This section searches 9 single layers for a minimum direct gap of 1.31 eV, with a tolerance of 0.20 eV. The calculations use SCAN in VASP and proceed candidate by candidate.

For each candidate, the mean nearest-neighbour distance is already known from previous calculations. The table below shows these values.

<table>
<tr><th>candidate</th><th>mean nearest-neighbour distance (Å)</th></tr>
<tr><td>GaN</td><td>1.8387</td></tr>
<tr><td>Sb2Te2Se</td><td>2.9561</td></tr>
<tr><td>ZrHfS4</td><td>2.5383</td></tr>
<tr><td>MoS2</td><td>2.4000</td></tr>
<tr><td>ZnCl2</td><td>2.4549</td></tr>
<tr><td>BN</td><td>1.4423</td></tr>
<tr><td>PtTe2</td><td>2.6612</td></tr>
<tr><td>CaAl2S4</td><td>2.2894</td></tr>
<tr><td>AlN</td><td>1.7898</td></tr>
</table>

Among single layers, a larger mean nearest-neighbour distance has in earlier results mostly gone together with a smaller minimum direct gap. The search draws on this tendency.

1. The search starts with BN. The result is 5.30 eV.
2. The result exceeds the target. We therefore turn to ZrHfS4, whose mean nearest-neighbour distance of 2.5383 Å is larger. Its value is 1.56 eV.
3. Through the two latest results we draw a straight line, which meets the target near a mean nearest-neighbour distance of 2.6116 Å. We take PtTe2, with 2.6612 Å, and obtain 1.29 eV.

This value is close enough to the target of 1.31 eV. The search among the crystals ends here.